We look for the biaxial strain in the (001) plane that brings the band gap of Sc2GeTe2Se2 (I-4m2) to 0.29 eV, allowing a tolerance of 0.02 eV. The calculations use r2SCAN in VASP. Since calculations could be done at -3.6, -2.4, -1.2 and 0 % only, the question must be answered among these values.

A first calculation at 0 % yields 0.61 eV. Starting from the end of the range gave a value that was too high. That leaves settings on one side only. With -2.4 % the result is 0.42 eV. A linear estimate based on the last two results gives about -4.0 %. The closest setting available is -3.6 %, and there the result is 0.30 eV. We have thus reached 0.29 eV within the tolerance, and the search finishes here.